At which share of N replaced by C does the density of TiMo3N4 (P-6m2) come to 8.368 g/cm³, within 0.030 g/cm³? Calculations with PBEsol in GPAW 26.7.0 answer the question. For this question, the data set offers runs at 0, 25, 50, 75 and 100 % and nowhere else.

Starting at 50 %, the calculation gives 8.062 g/cm³.

That is too low, and one run does not show which way to go, so a second run follows at 0 %. It gives 8.379 g/cm³. This value falls within the tolerance of the target, so the search ends here after two runs.